For Si (diamond), the share of Si replaced by Ge is sought at which the longitudinal speed of sound comes to 9.0 km/s (within 0.2 km/s). Calculations with r2SCAN in the unnamed plane-wave code were used for this. Only a fixed set of settings can be used for the runs, namely 0, 25, 50, 75 and 100 %.

A first calculation was made at 100 %, giving 5.3 km/s. 75 % was taken next, giving 5.8 km/s. This follows because the first run, made at an extreme setting, was too low, so only settings on one side were left. Moving in the same direction, a run at 50 % was made, since the last step did not go far enough. It yields 6.6 km/s. The change was in the right direction but too small, so the next run was made further on, at 25 %. This gives 7.6 km/s. The last step went the right way but not far enough, so 0 % is tried next. It gives 9.0 km/s. With this, the tolerance is satisfied and the search was stopped.

All runs described above are listed below in the order in which they were carried out.

```
share replaced (%),longitudinal speed of sound (km/s)
100,5.3
75,5.8
50,6.6
25,7.6
0,9.0
```